**Adjusting the strain along [110] under uniaxial stress to bring Ge (diamond) to a target uniaxial stress**

Search for the strain along [110] under uniaxial stress that brings the uniaxial stress of Ge (diamond) to −0.6 GPa, within 0.1 GPa, using PBEsol calculations in GPAW. Possible settings for the runs: -1, -0.5, +0.5 and +1 % only.

First run at +1 %: 1.2 GPa. As the value is too high and more stretching needs more tensile stress, the search moves to +0.5 %. This gives 0.6 GPa. A straight line through the last two runs reaches the target at about −0.50 %. Nearest available setting is −0.5 %, which gives −0.6 GPa. That meets the target of −0.6 GPa within tolerance. No further runs needed.